The aim is to find the biaxial strain in the (0001) plane that brings the mean nearest-neighbour distance of BaTiO3 (R3m) to 2.055 Å, to within 0.001 Å. Each run is a calculation with PET-MAD-S 1.6 in UPET 0.3.1. Calculations are available only at -1.6, -0.8, 0, +0.8 and +1.6 %.

The first run, at 0 %, gives 2.049 Å. This is below the target. One run does not show which way to go, so a second run is made at -0.8 %. It gives 2.052 Å. On a straight line through the last two runs, the target falls at roughly -1.60 %. The next run is therefore at -1.6 %, which gives 2.055 Å. Since the value is now within the tolerance, no further runs are needed. The search took three runs in all.

All the runs described above are collected in the following table, in the order they were carried out.

```
strain (%)  mean nearest-neighbour distance (Å)
0                                         2.049
-0.8                                      2.052
-1.6                                      2.055
```